The aim is to find the biaxial strain in the (001) plane at which AlIn2N3 (Cmc2_1) attains a mean nearest-neighbour distance of 2.0594 Å, to within 0.0010 Å. Calculations with PBE in Quantum ESPRESSO provide the answer. Only the settings 0, +1, +2 and +3 % enter the calculations, so the answer must come from among them.

The search starts at 0 %, where the result is 2.0375 Å. The search now has a value that is too low. Because stretching a crystal usually moves its atoms apart, it turns to +1 %, and this run produces 2.0482 Å. From the last two runs, a linear estimate gives about +2.0 %. The nearest setting we can use is +2 %, which yields 2.0592 Å. This meets the target of 2.0594 Å within the tolerance, so no further runs are needed.